Calculations with HSE06@PBE in GPAW are used to determine the shear strain between [11-20] and [1-100] at which Sn2SeS3 (P3m1) attains a band gap of 1.08 eV, to within 0.01 eV. All structures had first been relaxed with PBE+D3(BJ), and the present calculations were carried out on these relaxed structures. The calculations, however, can be carried out only at the settings 0, +0.75, +1.5 and +2.25 %, and the answer must therefore be sought among these values.

A first calculation at +1.5 % yields 1.13 eV. The value is above the target, and a single run leaves open which way to go. A further run is therefore made at 0 %, with the result 1.25 eV. Drawing a straight line through the last two points, one expects the target near +2.12 %. The run at +2.25 %, the nearest setting to this, yields 1.08 eV. The result falls within the tolerance of the target, and the search is complete after three runs.